Finding the thickness of a film with (0001) faces at which SiO2 (P3_221) attains a chosen minimum direct gap

I sought the thickness of a film with (0001) faces at which the minimum direct gap of SiO2 (P3_221) reaches 3.840 eV within 0.009 eV, using PBEsol calculations in the unnamed code. Calculations can be carried out only at the following settings: 7.3, 9.1, 10.9 and 12.7 Å.

My first run used 9.1 Å and gave a value of 3.768 eV. The result is too low, but one point cannot show the direction of change, so I added a run at 12.7 Å. This gave 3.836 eV. The result agrees with the target within the tolerance, and the search was complete after two runs.